We wish to determine the thickness of a film with (001) faces that brings the ionisation energy of AgCl (rock salt) to 6.0 eV, to within 0.1 eV. The calculations are made in VASP with r2SCAN. The calculations can be carried out only at the following settings: 5.4, 10.9, 16.3 and 21.8 Å.

We begin at 21.8 Å and obtain 5.6 eV. With the first run at an end of the range and its result too low, the remaining candidates lie on one side. 16.3 Å is run next and gives 5.7 eV. The direction was correct, but the target has not yet been reached. Continuing to 5.4 Å, we obtain 6.0 eV. With 6.0 eV at 5.4 Å, the target has been met. We needed three runs altogether.

To close this part, the runs are shown once more in a single table, in the order in which they were done.

| thickness (Å) | ionisation energy (eV) |
|---|---|
| 21.8 | 5.6 |
| 16.3 | 5.7 |
| 5.4 | 6.0 |